### A crystal with a set work function among films that contain oxygen

12 films that contain oxygen are candidates. Target work function: 4.63 eV, within 0.10 eV. Each is calculated in turn with r2SCAN in the unnamed code. The table gives the mean nearest-neighbour distance of each candidate, taken from earlier calculations.

```
candidate        crystal structure                     film  mean nearest-neighbour distance (Å)
Mg2Sc6O(111)                 Fm-3m                   15.6 Å                                 2.44
ZnCd3O4(010)                  C2/m                    8.2 Å                                 2.14
MgZnO2(100)                   Cmmm                    7.8 Å                                 1.89
Sr2VO4(001)                 I4/mmm                   12.6 Å                                 2.11
Ba2IrO4(100)                I4/mmm                    4.0 Å                                 2.16
NbSbO2(110)                      –   8 Å, Sb at the surface                                 2.06
NbO(110)                     Pm-3m                    7.9 Å                                 2.06
Nb2VWO8(010)                  Cmm2                    3.4 Å                                 1.94
Sr2CrO4(001)                I4/mmm                    6.3 Å                                 2.11
Ti8Co2O5(10-11)                  –  11 Å, Co at the surface                                 2.05
Ti4CO(110)                  I4_1md                    9.9 Å                                 2.07
Ba2PdO3(100)                     –  10 Å, Ba at the surface                                 2.20
```

Earlier results for films that contain oxygen show that those with a larger mean nearest-neighbour distance mostly have a smaller work function. This guides the choice.

Beginning with Sr2CrO4(001), the result is 2.94 eV. The value lies below the target, and a candidate with a smaller mean nearest-neighbour distance is taken: MgZnO2(100) (1.89 Å), which gives 6.05 eV. By a straight line through the last two points, the target lies near 1.99 Å in mean nearest-neighbour distance. Nb2VWO8(010) (1.94 Å) is nearest and gives 4.80 eV. This is too high, so a crystal with a larger mean nearest-neighbour distance is taken next: Ti8Co2O5(10-11), whose mean nearest-neighbour distance is 2.05 Å. It gives 4.23 eV. The search stops here. Judging by the results so far and the rule that guided the search, the wanted crystal has a mean nearest-neighbour distance between 1.94 Å and 2.05 Å. None of the candidates not yet tried is in that range. The closest so far is Nb2VWO8(010), with 4.80 eV.